## Searching crystals of space group C2 for a given minimum direct gap

The task is to pick, from 12 crystals of space group C2, a crystal whose minimum direct gap is 1.04 eV, within 0.10 eV. The minimum direct gap is computed with PBEsol in ABINIT 10.8.3, one candidate after another. From earlier calculations, the formation energy of each candidate is already known:

| candidate | formation energy (eV/atom) |
|---|---|
| Zr3Si3N8 | -1.29 |
| WSi3O8 | -2.46 |
| LaYSi2O7 | -3.28 |
| LuScSi2O7 | -3.27 |
| K2GePbO4 | -1.58 |
| Hf3Si3N8 | -1.35 |
| B3SbO6 | -2.19 |
| HfSi2O6 | -3.01 |
| SnC3O8 | -1.08 |
| LiCu4BiO4 | -0.82 |
| Si3SnO8 | -2.46 |
| ScInSi2O7 | -2.78 |

Earlier results show that, for crystals of space group C2, those with a higher formation energy mostly have a smaller minimum direct gap. The choice of candidates follows this. First up is B3SbO6, and its minimum direct gap is 4.27 eV. This is too high. Going to a higher formation energy leads to LiCu4BiO4, at -0.82 eV/atom, which gives 1.01 eV. This crystal matches the target within tolerance, which ends the search.